# A target net spin moment per atom sought across crystals of space group C2/m that contain palladium

Calculations with PBEsol in GPAW 26.7.0 are used to find, among 13 crystals of space group C2/m that contain palladium, one whose net spin moment per atom equals 0.574 μB within 0.040 μB. One candidate is calculated at a time.

Values of density of states near the Fermi level from earlier calculations are available for all candidates and are shown here.

```json
[
  {"candidate": "Fe3Pd", "DOS within 0.2 eV of the Fermi level (states/eV per atom)": 0.96},
  {"candidate": "NiPd", "DOS within 0.2 eV of the Fermi level (states/eV per atom)": 1.52},
  {"candidate": "FeCo2Pd", "DOS within 0.2 eV of the Fermi level (states/eV per atom)": 1.06},
  {"candidate": "Fe2PdPt", "DOS within 0.2 eV of the Fermi level (states/eV per atom)": 0.82},
  {"candidate": "Co3Pd", "DOS within 0.2 eV of the Fermi level (states/eV per atom)": 0.99},
  {"candidate": "CoPd", "DOS within 0.2 eV of the Fermi level (states/eV per atom)": 1.13},
  {"candidate": "CoPd5", "DOS within 0.2 eV of the Fermi level (states/eV per atom)": 1.27},
  {"candidate": "Co3Pd2", "DOS within 0.2 eV of the Fermi level (states/eV per atom)": 0.93},
  {"candidate": "Co6Pd", "DOS within 0.2 eV of the Fermi level (states/eV per atom)": 1.04},
  {"candidate": "Co5Pd3", "DOS within 0.2 eV of the Fermi level (states/eV per atom)": 1.00},
  {"candidate": "Co2PdPt", "DOS within 0.2 eV of the Fermi level (states/eV per atom)": 1.06},
  {"candidate": "FeCo2Pd2", "DOS within 0.2 eV of the Fermi level (states/eV per atom)": 0.95},
  {"candidate": "MnCoPd2", "DOS within 0.2 eV of the Fermi level (states/eV per atom)": 0.97}
]
```

Among crystals of space group C2/m that contain palladium, a higher density of states near the Fermi level has mostly gone with a smaller net spin moment per atom in earlier results, and the search uses this as a guide.

The search starts with Co6Pd, which gives 1.474 μB. To bring the result down, a crystal with a higher density of states near the Fermi level is chosen, namely NiPd at 1.52 states/eV per atom, and it yields 0.524 μB. This result is too low. A crystal with a lower density of states near the Fermi level is therefore next. This is CoPd5, with a density of states near the Fermi level of 1.27 states/eV per atom. It gives 0.642 μB. The search closes here without a result. According to the results collected and the rule used to guide the search, a crystal meeting the aim would have a density of states near the Fermi level from 1.27 states/eV per atom to 1.52 states/eV per atom, and no untried candidate lies in this range. The closest approach, 0.524 μB, belongs to NiPd.